**Comparing films that contain zirconium against a target ionisation energy**

Calculations with PBE, run in GPAW, are made one candidate at a time to find which of 14 films that contain zirconium reaches an ionisation energy of 7.505 eV, within 0.100 eV. Below, the band gap of each candidate is given as found in earlier calculations.

| candidate | crystal structure | film | band gap (eV) |
|---|---|---|---|
| Zr2Ti2SeO7(100) | – | 8 Å, Se at the surface | 2.5 |
| ZrHfSO3(010) | – | 10 Å, S at the surface | 2.4 |
| ZrGeTe4(110) | Cmc2_1 | 11.5 Å | 0.5 |
| ZrSnSe4(110) | Imma | 8.2 Å | 0.4 |
| ZrSiO4(100) | I-4m2 | 7.5 Å | 3.1 |
| ZrGeO4(010) | Cmmm | 16.9 Å | 0.9 |
| ZrTiPb2O6(010) | Amm2 | 8.0 Å | 2.5 |
| ZrHfO4(110) | I4_1/a | 3.6 Å | 3.7 |
| Sr2ZrHfO6(001) | P2_1/c | 11.7 Å | 3.7 |
| ZrHf3O8(010) | Immm | 6.9 Å | 3.9 |
| Zr2Rh2BiSb(11-20) | R3m | 4.5 Å | 0.3 |
| ZrHfSe4(010) | P2_1/m | 5.9 Å | 0.6 |
| ZrGeSeO3(001) | – | 11 Å, Se at the surface | 0.3 |
| ZrCoBi(110) | half-Heusler | 4.4 Å | 0.2 |

Within films that contain zirconium, those with a larger band gap have mostly shown a higher ionisation energy in earlier results, and this guides the search.

Calculating ZrTiPb2O6(010) first gives an ionisation energy of 5.097 eV.

The result lies below the target. The next candidate therefore has a larger band gap: ZrHf3O8(010), at 3.9 eV, which gives 7.455 eV.

This is the crystal that was sought, and no further candidates need to be checked.